The aim was to find, among 10 crystals that contain vanadium, a crystal whose longitudinal speed of sound is 7.3 km/s to within 0.1 km/s. Each candidate was calculated separately using PBEsol in the unnamed plane-wave code. For each candidate, the volume per atom from earlier calculations is as follows.

```
candidate	volume per atom (Å³)
ZrV3C4 (Pm-3m)	9.8
Ti7VC4 (R3m)	12.7
V3W5 (Im-3m)	14.6
V2NiS4 (C2/m)	14.0
V12AlSn3 (Fm-3)	14.4
V4Fe4Bi3Sb (P-43m)	16.4
VMo (CsCl type)	14.0
VAu3 (P4/mmm)	16.1
V2Zn5Pt (C222)	13.8
VSnO4 (Cmmm)	10.9
```

Earlier results for crystals that contain vanadium show that those with a larger volume per atom mostly have a lower longitudinal speed of sound, and this is used to guide the choice of candidates. Starting with V3W5, the result is 5.3 km/s. Too low, so Ti7VC4 was next, as its volume per atom of 12.7 Å³ is smaller. The result was 7.1 km/s. That is too low, so the next candidate should have a smaller volume per atom: VSnO4, at 10.9 Å³. It gave 7.8 km/s. I have to report that the search did not turn up the crystal. From the data collected so far, and following the selection rule, its volume per atom ought to lie between 10.9 Å³ and 12.7 Å³. No candidate that has not yet been tried sits in that window. For reference, the closest result was 7.1 km/s for Ti7VC4.